The volume per atom of HfWO5 (Pmn2_1) as a function of strain along [100] under uniaxial stress

The aim is to determine at which strain along [100] under uniaxial stress the volume per atom of HfWO5 (Pmn2_1) reaches 14.41 Å³, within 0.01 Å³. This is addressed with calculations at the SevenNet-0+D3(BJ) level in SevenNet. Calculations are available only at -1.5, -1, -0.5 and 0 %.

A first calculation at 0 % yields 14.47 Å³. Stretching a crystal usually gives it more volume, as is known. As the value so far is too high, the search continues with -0.5 %, which produces 14.44 Å³. A straight line through the two most recent results suggests the target near -1.00 %. The closest available setting is at -1 %, and there the value is 14.41 Å³. The value is thus close enough to the target of 14.41 Å³, and the search concludes.